Goal: find the number of layers at which SnO (P4/nmm) has a minimum direct gap of 1.942 eV (±0.050 eV). All runs used rev-vdW-DF2 in Quantum ESPRESSO 7.5. Runs are only available at 1, 2, 3 and 4 layers.

At 4 layers the result is 1.825 eV. The value from the first run, at the edge of the available settings, is too low. That leaves one direction only, and 2 layers gives 2.191 eV. Since the target falls between 2 layers and 4 layers, I tried 3 layers in between and got 1.947 eV. That is within the tolerance, so the search stops here.